We need the biaxial strain in the (001) plane that brings the mean nearest-neighbour distance of NbCu3S4 (P-43m) to 2.295 Å, within 0.001 Å. Runs are made with LDA in GPAW. Runs are possible at -1.2, 0, +1.2 and +2.4 % only.

At 0 %, the first calculation gives 2.298 Å. The last result was too high. The next step follows because stretching a crystal usually moves its atoms apart. It is -1.2 %, which gives 2.295 Å. The target was 2.295 Å. This result is within the tolerance, so the search stops.